The aim is to find the uniaxial strain along z that brings the width of the top valence band of ZnGeP2 (chalcopyrite) to 1.56 eV, within 0.01 eV. This is done by a sequence of calculations with LDA in the unnamed code. The settings open to calculation are restricted to -3, -2.25, -0.75 and 0 %.

A value of 1.62 eV results from the first run, at -0.75 %.

This exceeds the target, but one run alone does not reveal how the value responds to the setting. A second run at 0 % gives 1.56 eV.

This value lies within the tolerance of the target, so the search is concluded after two runs.